**Selecting among films with (110) faces that contain arsenic by ionisation energy**

We look for a crystal with an ionisation energy of 5.09 eV, within 0.02 eV, among 13 films with (110) faces that contain arsenic. Candidates are calculated one at a time with PBEsol, using VASP.

Earlier calculations give the band gap of each candidate, as listed below.

| candidate | crystal structure | film | band gap (eV) |
|---|---|---|---|
| MgGeAs2(110) | I-42d | 8.4 Å | 0.82 |
| Sb2AsS2(110) | C2/m | 7.3 Å | 1.00 |
| In2AsP(110) | – | 9 Å, P at the surface | 0.89 |
| ZnSiAs2(110) | I-42d | 7.9 Å | 0.54 |
| Ga2AsP(110) | – | 8 Å, P at the surface | 1.06 |
| CdSnAs2(110) | I-42d | 4.3 Å | 1.06 |
| Ga5Sb2As3(110) | – | 10 Å, Sb at the surface | 0.28 |
| InAs(110) | zinc blende | 17.2 Å | 0.39 |
| BAs(110) | – | 14 Å, As at the surface | 0.23 |
| In2AsN(110) | – | 9 Å, N at the surface | 0.17 |
| ZnSnSbAs(110) | – | 9 Å, As at the surface | 0.27 |
| Cd2As2O7(110) | C2/m | 16.4 Å | 1.84 |
| In5As2P3(110) | – | 10 Å, As at the surface | 0.85 |

Since earlier results for films with (110) faces that contain arsenic mostly pair a larger band gap with a higher ionisation energy, the band gap of each candidate serves as a guide to its ionisation energy. The search begins with Cd2As2O7(110). Its ionisation energy is 7.26 eV. Since the value is too high, the next choice is Ga5Sb2As3(110), with a smaller band gap of 0.28 eV. The result is 4.45 eV. From the last two results, a straight line reaches the target at a band gap of roughly 0.64 eV. The remaining candidate closest to this is ZnSiAs2(110), at 0.54 eV, and it gives 5.10 eV. This crystal meets the requirement, and the search ends here.